Which of the bismuth-doped crystals has the wanted substitution energy

We search among 10 bismuth-doped crystals for one with a substitution energy of 2.991 eV within 0.100 eV, computing one candidate after the other with PET-OMat-S in UPET 0.3.1.

We start from the distance to the site's neighbours of the candidates, which earlier calculations provide and the following table shows.

```
candidate	crystal structure	defect	mean distance to neighbours (Å)
Hf2SiC	Pmn2_1	Bi-doped, cell of 32 atoms	3.03
Si4Ge5Sn	Cm	Bi-doped, cell of 30 atoms	2.75
TaAs	I4_1md	Bi-doped, cell of 36 atoms	2.78
CoSi2	fluorite	Bi-doped, cell of 24 atoms	2.49
SnSiO4	P-42_1m	Bi-doped, cell of 24 atoms	2.19
SiGe4	R-3m	Bi-doped, cell of 30 atoms	2.74
SiGeSn2	R3m	Bi-doped, cell of 28 atoms	2.78
ZrGeO4	P4/nbm	Bi-doped, cell of 24 atoms	2.15
SiGeSn	P3m1	Bi-doped, cell of 24 atoms	2.84
ScAuSn	half-Heusler	Bi-doped, cell of 24 atoms	2.91
```

For bismuth-doped crystals, earlier results link a larger distance to the site's neighbours mostly to a lower substitution energy. We pick candidates with this in mind.

A first calculation for Bi-doped SiGeSn yields 0.605 eV. We need a smaller distance to the site's neighbours and take Bi-doped SnSiO4, with 2.19 Å. It returns 3.174 eV. That is too high, so we take a crystal with a larger distance to the site's neighbours: Bi-doped CoSi2, with 2.49 Å. It gives 2.985 eV. With this the target 2.991 eV is reached, and this crystal is our answer. The search uses three runs.